Tuning the lattice parameter a of Al7Cu (C2/m) by pressure

For Al7Cu (C2/m), the question is which pressure gives a lattice parameter a of 9.560 Å within 0.010 Å. Each run is a MACE-MPA-0 calculation in MACE. Calculations are available only at 0, 1.5, 3 and 6 GPa.

At 0 GPa, the starting point, the result is 9.757 Å. The last result is too high. As pressure usually shortens the lattice parameters, the next candidate is 1.5 GPa, whose run gives 9.698 Å. A straight line through the last two runs reaches the target at about 5.0 GPa. The nearest available setting, 6 GPa, gives 9.559 Å. This value is close enough to 9.560 Å, so no further runs are needed. Total: three runs.

The table that follows lists each run described above, in order.

| pressure (GPa) | a (Å) |
|---|---|
| 0 | 9.757 |
| 1.5 | 9.698 |
| 6 | 9.559 |